The task is to find, among 9 films that contain zinc, a crystal whose electron affinity is 4.12 eV to within 0.04 eV. Each candidate is calculated separately using VASP with SCAN. Before these calculations, the structures had been relaxed with PBE. I start from earlier calculations, which give the band gap for every candidate:

| candidate | crystal structure | film | band gap (eV) |
|---|---|---|---|
| Mg2ZnCdO4(11-20) | P3m1 | 8.4 Å | 1.790 |
| ZnCdBrN(11-20) | R3m | 3.5 Å | 0.517 |
| MgZnSeS(11-20) | P3m1 | 4.1 Å | 3.547 |
| Zn2Cd3TeSe4(010) | Cm | 6.5 Å | 1.861 |
| Mg2ZnO3(001) | Immm | 18.1 Å | 1.918 |
| ZnS(10-10) | P6_3mc | 16.7 Å | 2.226 |
| LiZnSb(10-10) | P6_3mc | 15.5 Å | 0.398 |
| ZnBeSe2(110) | I-42d | 9.7 Å | 2.906 |
| ZnAs(100) | Pbca | 8.6 Å | 0.998 |

Earlier results for films that contain zinc show that those with a larger band gap mostly have a smaller electron affinity, and I used this to guide my choice.

1. The first candidate is Zn2Cd3TeSe4(010), with an electron affinity of 3.97 eV.
2. The value is too low. So the next pick is Mg2ZnCdO4(11-20), whose band gap is smaller, at 1.790 eV. It gives 4.08 eV.

I therefore ended the search here, since this is the crystal I set out to find.